**Search among crystals of space group P6/mmm that contain tin for a given lattice parameter a**

This search goes through 8 crystals of space group P6/mmm that contain tin, one at a time, until one shows a lattice parameter a of 5.82 Å within 0.02 Å. Method: PBE in SIESTA. The table gives the mean atomic mass of each candidate, known in advance.

| candidate | mean atomic mass (u) |
|---|---|
| LaRu3Sn2 | 113.3 |
| LaFe3Sn2 | 90.6 |
| LaOs3Sn2 | 157.8 |
| AgSn2 | 115.1 |
| BaSn5 | 121.8 |
| Si2Sn | 58.3 |
| LaNi3Sn2 | 92.1 |
| LaCu3Sn2 | 94.5 |

For crystals of space group P6/mmm that contain tin, earlier calculations found a larger lattice parameter a mostly where the mean atomic mass is higher. The next candidate is picked on that basis. BaSn5 is calculated first and gives 6.56 Å. Since the value is too high, LaFe3Sn2 is tried next for its lower mean atomic mass of 90.6 u. It gives 5.65 Å. A straight line through the last two results puts the target at a mean atomic mass of about 96.4 u. Of those left, LaCu3Sn2 comes nearest (94.5 u) and gives 5.83 Å. The calculation for LaCu3Sn2 gives 5.83 Å, which meets the target. Total: three runs.